Finding the strain along [010] under uniaxial stress that gives HfTiSi2 (P2_1/m) a chosen mean nearest-neighbour distance

The question is which strain along [010] under uniaxial stress brings the mean nearest-neighbour distance of HfTiSi2 (P2_1/m) to 2.5012 Å, within 0.0010 Å. Calculations with LDA in VASP answer it. The set of possible settings is limited to -1, 0, +1 and +2 %.

At +1 %, the first result is 2.5088 Å. The value so far is too high. It is known that stretching a crystal usually moves its atoms apart. This points to -1 %. The run there gave 2.4939 Å. A straight line through the last two results points to roughly 0.0 %. The next run uses 0 %, the nearest setting. It yields 2.5011 Å. This meets the target of 2.5012 Å within the tolerance. The search stops after three runs.